### Finding the strain along [0001] under uniaxial stress that gives CaBe2As2 (P-3m1) a chosen band gap

For CaBe2As2 (P-3m1), we search for the strain along [0001] under uniaxial stress that brings the band gap to 1.451 eV, allowing a deviation of 0.005 eV. All runs use GLLB-SC in GPAW. Before these calculations, the structures were relaxed with a different method, r2SCAN. Only the following settings are available for runs: -2, -1, 0, +1 and +2 %.

A first calculation at 0 % yields 1.438 eV. The first value lies below the target. To learn which way to move, we add a run at +2 %, giving 1.482 eV. If the value changes linearly, the target lies at about +0.6 %. So we take +1 %, the nearest setting, and find 1.461 eV. No setting meets the target of 1.451 eV. Its value lies between the results for the neighbouring settings 0 % and +1 %, but both miss the tolerance. The nearer one is +1 %, which gives 1.461 eV. Interpolating linearly between them, the target would be reached at about +0.6 %.